An effective hole mass of 0.37 mₑ, within 0.04 mₑ, is the target of this search among 10 sheets that contain selenium. For each candidate, the effective hole mass is obtained from a separate LDA calculation in GPAW 26.7.0. Relaxed structures from r2SCAN+D3(BJ) served as input for the calculations reported here. Earlier calculations provide the band gap for each candidate. These values are collected below.

| candidate | form | band gap (eV) |
|---|---|---|
| AlSe | 3 layers | 1.2 |
| W2MoSeS5 | single layer | 1.7 |
| BiSb3Te5Se | 2 layers | 0.4 |
| ZrSeS | single layer | 0.7 |
| HfSe2 | 4 layers | 0.3 |
| WMoSe4 | single layer | 1.5 |
| GaSe | 3 layers | 1.2 |
| Sb6Te4Se4S | 2 layers | 0.4 |
| Sn2SeS3 | 3 layers | 0.8 |
| Zr2Se3S | 3 layers | 0.3 |

The choice of candidates is guided by earlier results for sheets that contain selenium, in which a larger band gap mostly goes with a larger effective hole mass.

The search starts with HfSe2, which gives 0.16 mₑ. A larger band gap is sought in the next candidate because the last result lies below the target. This leads to BiSb3Te5Se, with 0.4 eV, which gives 0.37 mₑ. The search ends here, since this crystal reaches the target of 0.37 mₑ within the tolerance after two runs.